## Matching a set surface energy within films with (001) faces

Which of these 11 films with (001) faces has a surface energy of 1.330 J/m², within 0.050 J/m²? We find out by calculating one candidate after another with rigid-ion Morse in LAMMPS. Earlier calculations give the mean nearest-neighbour distance for each candidate, as follows.

| candidate | crystal structure | film | mean nearest-neighbour distance (Å) |
|---|---|---|---|
| LiFeO2(001) | I4_1/amd | 4.1 Å | 2.003 |
| MgSiO3(001) | C2/c | 4.9 Å | 1.663 |
| ZrTiO4(001) | P2/c | 12.7 Å | 1.936 |
| MgTi2O5(001) | Cmcm | 9.9 Å | 1.840 |
| Ba2ZrO4(001) | I4/mmm | 20.2 Å | 2.289 |
| SrZrO3(001) | Pnma | 8.7 Å | 2.152 |
| Si3GeO8(001) | Immm | 9.2 Å | 1.744 |
| Ba2SnO4(001) | I4/mmm | 19.8 Å | 2.260 |
| SrO(001) | rock salt | 15.6 Å | 2.573 |
| SrZnO2(001) | Pnma | 5.6 Å | 2.029 |
| ZrGeO4(001) | I4_1/a | 10.7 Å | 1.822 |

Earlier results on films with (001) faces link the two properties. Where the mean nearest-neighbour distance is larger, the surface energy is mostly lower, and this guides which candidate to try. SrO(001) first. Its surface energy is 0.590 J/m². Since that is too low, we pick a crystal with a smaller mean nearest-neighbour distance, namely SrZrO3(001) at 2.152 Å. It gives 1.856 J/m². A straight line through the last two results puts the target at a mean nearest-neighbour distance of about 2.327 Å. Of the candidates left, Ba2ZrO4(001) comes nearest, at 2.289 Å, and gives 0.617 J/m². A linear estimate puts the required mean nearest-neighbour distance at about 2.210 Å. Among the remaining crystals Ba2SnO4(001), at 2.260 Å, is nearest. Its result is 0.619 J/m². After four runs, the search ends without a match. The rule behind the search, together with the results, puts the mean nearest-neighbour distance of the wanted crystal between 2.152 Å and 2.260 Å, and no candidate we have not yet tried lies in that interval. The nearest result was for SrZrO3(001), with 1.856 J/m².